Finding a crystal with a given minimum direct gap among crystals that contain tin

The question here is which of 13 crystals that contain tin has a minimum direct gap of 3.95 eV, within 0.08 eV. The minimum direct gap is calculated with rev-vdW-DF2 in VASP, one candidate at a time.

Earlier calculations provide the formation energy for all candidates. They are collected here.

```
candidate	structure	formation energy (eV/atom)
ZnCdSn2O4	Imm2	-1.21
GeSnSe2S2	Pm	-0.29
WSnO5	Pmc2_1	-1.78
TiSn4Se8S2	P3m1	-0.52
Ba3SnI8	P3m1	-1.75
GeSnO2	Pnma	-1.34
CdSnO2	Cm	-1.19
CaZnSn2O4	P4mm	-1.76
Mg3Sn5O8	P4mm	-1.82
Mg2CdSn5O8	Pm	-1.65
HfSn2Se6	P-3m1	-0.67
BaSn2PbF8	C2/m	-2.78
Ti2Sn3Se5S5	Cm	-0.74
```

For crystals that contain tin, earlier results suggest that a higher formation energy usually comes with a smaller minimum direct gap, and the search follows this.

First we calculate WSnO5, which gives 1.49 eV.

Too low. Moving to a lower formation energy, the search takes BaSn2PbF8, at −2.78 eV/atom, which returns 4.00 eV.

This crystal is the one the search was for. It took two runs to find it.